The study seeks the pressure at which TiN (rock salt) has a mean nearest-neighbour distance of 2.1150 Å, within 0.0010 Å. We run MEAM in LAMMPS to find it. Runs are available at 0, 3, 6 and 12 GPa and at no other setting.

We start at 0 GPa and obtain 2.1210 Å. With the value too high, the study turns to the side that the physics favours, because pressure usually brings the atoms closer together. It runs 3 GPa and obtains 2.1145 Å. That meets the target of 2.1150 Å within the tolerance, and the search stops after two runs. An interpolation between the runs places exactly 2.1150 Å at about 2.77 GPa.